The search covers 9 crystals of four elements, looking for an effective hole mass of 0.49 mₑ with a tolerance of 0.07 mₑ. Each candidate is calculated separately with PBE+D3(BJ) in VASP 6.6.1.

Values of the band gap, known from earlier calculations, are given for each candidate in the table below.

| candidate | structure | band gap (eV) |
|---|---|---|
| Li3AgAuCl5 | Imm2 | 0.959 |
| Li3AlGa2S6 | C2 | 1.696 |
| CuSbPCl | P3m1 | 0.436 |
| ZrTiSeS5 | Pm | 0.510 |
| Ga2In6Se5S3 | P3m1 | 0.458 |
| HfSn3Se3S5 | Cm | 0.362 |
| LuScI2O2 | P4mm | 2.078 |
| TiSb2H2O6 | P-3m1 | 2.192 |
| TaReMo2S8 | Pmm2 | 0.557 |

Among crystals of four elements, a larger band gap mostly goes with a larger effective hole mass, according to earlier results. The search uses this trend to pick the next candidate.

The first candidate is Li3AgAuCl5, with an effective hole mass of 2.12 mₑ. This is too high, so a crystal with a smaller band gap is next: HfSn3Se3S5, with 0.362 eV. It gives 0.44 mₑ. The search therefore ends here, with this crystal as the one sought.